## Finding the share of Cl replaced by Br at which NaCl (rock salt) reaches a target transverse speed of sound

Here is how I found the share of Cl replaced by Br at which NaCl (rock salt) has a transverse speed of sound of 2.21 km/s, to within 0.04 km/s. All runs were done with PET-OMAD-S in UPET 0.3.1. The settings open to us are 0, 25, 50, 75 and 100 %, and no other values can be run.

My starting point was 25 %, and the result there was 2.41 km/s.

This was above the target, but with only one run I could not tell which direction to take, so I tried 50 % next and got 2.21 km/s. Since this lies within the tolerance, the search was complete after two runs.